**Search over strain along [0001] under uniaxial stress for a target volume per atom of Ni3Sn2S2 (R-3m)**

The target is a volume per atom of 15.670 Å³ for Ni3Sn2S2 (R-3m), with a tolerance of 0.010 Å³. The setting varied is strain along [0001] under uniaxial stress, and each point is calculated with PBEsol in GPAW. Runs are restricted to -2.4, -1.2, 0, +1.2 and +2.4 %, with no intermediate settings possible.

At 0 %, the first calculation yields 15.770 Å³. The search moves to -1.2 %, because the value is too high and stretching a crystal usually gives it more volume. The result there is 15.716 Å³.

A straight line through the last two results puts the target near -2.2 %. We run the nearest available setting, -2.4 %, and get 15.673 Å³. This is within the tolerance, so the search ends after three runs.